Selecting one of the crystals of the CsCl type by its maximum zone-centre phonon frequency without LO shift

A maximum zone-centre phonon frequency without LO shift of 289.7 cm⁻¹, within 9.0 cm⁻¹, is sought among 12 crystals of the CsCl type. Candidates are calculated one after another with LDA in Quantum ESPRESSO. The bulk modulus of every candidate is known from earlier calculations. It is listed in the following table.

\begin{tabular}{lr}
\hline
candidate & bulk modulus (GPa) \\
\hline
AlIr & 261 \\
YMg & 46 \\
YHg & 81 \\
AlCo & 210 \\
LaCd & 56 \\
ScAu & 128 \\
AlRu & 232 \\
LaTl & 60 \\
LaZn & 59 \\
AlRh & 227 \\
TiRu & 249 \\
ZnAu & 163 \\
\hline
\end{tabular}

For crystals of the CsCl type, earlier results link a higher bulk modulus with a higher maximum zone-centre phonon frequency without LO shift in most cases. The choice of the next candidate followed this rule.

The first calculation, for LaTl, gives 78.5 cm⁻¹.

This is too low. A crystal with a higher bulk modulus is next. This is AlIr, with a bulk modulus of 261 GPa. It gives 295.0 cm⁻¹.

This crystal is therefore the one sought.